## On the share of Co replaced by Ir required for a given formation energy in Co2W (cubic Laves)

This page records a search for the share of Co replaced by Ir that brings the formation energy of Co2W (cubic Laves) to 0.042 eV/atom (tolerance 0.020 eV/atom), using PBEsol as implemented in VASP. The available settings are limited to 0, 25, 50, 75 and 100 %.

The first run, at 75 %, gives 0.135 eV/atom. As the value exceeds the target and the direction is not yet known, the next run is placed at 25 %. It gives -0.017 eV/atom. Fitting a straight line to the two most recent points suggests about 44 %. The closest setting that can be used is 50 %, where the result is 0.035 eV/atom. This value meets the target within the tolerance, and the search is therefore complete.